## Search for a chosen minimum direct gap among crystals of three elements

A minimum direct gap of 2.08 eV, within 0.05 eV, is sought among 10 crystals of three elements. Candidates are calculated one after another with r2SCAN in VASP 6.6.1. Structure relaxation was done earlier, with PBEsol.

The mean atomic mass is already available for each candidate. It is shown in the table.

| candidate | mean atomic mass (u) |
|---|---|
| ScGa2N3 (Cm) | 38 |
| TiZnCl6 (R-3) | 41 |
| Hf3SiO8 (Pmmm) | 58 |
| BAsO4 (I-4) | 25 |
| MgGa2O4 (R3m) | 33 |
| KSnP (P6_3mc) | 63 |
| Na2SnO3 (Cmcm) | 35 |
| Ca2Nb2O7 (Fd-3m) | 34 |
| Si3Ge3N8 (R-3m) | 30 |
| AlGa2N3 (P3m1) | 35 |

In crystals of three elements, the mean atomic mass and the minimum direct gap mostly move in opposite directions, as earlier results show. Those with a higher mean atomic mass thus tend to have a smaller minimum direct gap. This guided the search.

First, TiZnCl6 is tried. It gives a minimum direct gap of 2.28 eV. This lies above the target. A higher mean atomic mass is needed. Hf3SiO8 has 58 u and gives 2.08 eV. This crystal is therefore the one sought.